We search 11 crystals of space group Cc for a crystal with a formation energy of -0.55 eV/atom, accepting deviations up to 0.06 eV/atom. Each candidate is calculated separately with LDA in CP2K.

To guide the search, we use the mean atomic mass, which is known for each candidate and is shown below.

| candidate | mean atomic mass (u) |
|---|---|
| Ca2MgN2 | 26.5 |
| Si5GeP8 | 32.9 |
| Na4PbO3 | 43.4 |
| Al3BP4 | 27.0 |
| Na4SnO3 | 32.3 |
| AlIn2P3 | 58.3 |
| InCuSeS | 72.3 |
| Al4As3P | 45.5 |
| Ga2S3 | 47.1 |
| Na4GeO3 | 26.6 |
| ZnSnSbP | 84.2 |

Earlier results for crystals of space group Cc show that those with a higher mean atomic mass mostly also have a higher formation energy, and this guides the choice of the next candidate. For Ca2MgN2, with which the search opens, the result is -0.96 eV/atom. Since the result lies below the target, we turn to a crystal with a higher mean atomic mass, namely Na4PbO3 at 43.4 u. It gives -1.41 eV/atom. Against the expectation, the value for Na4PbO3 lies further from the target, which shows that the mean atomic mass does not determine the outcome by itself. We proceed with the search. Since the result lies below the target, we turn to a crystal with a higher mean atomic mass, namely InCuSeS at 72.3 u. It gives -0.52 eV/atom. This lies within the tolerance around the target of -0.55 eV/atom, so this crystal is the one sought, found after three runs.